The goal is a volume per atom of 11.75 Å³ for Hf7CN6 (R-3m), with a tolerance of 0.03 Å³, and the setting we vary is the biaxial strain in the (0001) plane. Each run is an r2SCAN calculation in VASP 6.6.1. The set of possible runs is limited to -2, -1, 0, +1 and +2 %.

At -1 %, the first calculation comes out at 11.48 Å³.

The value so far is too low. We know that stretching a crystal usually gives it more volume, so the next setting should lie on the side that corrects this. That points to +1 %, which gives 11.76 Å³. Since this is within the tolerance of the target value, there is no need for another run.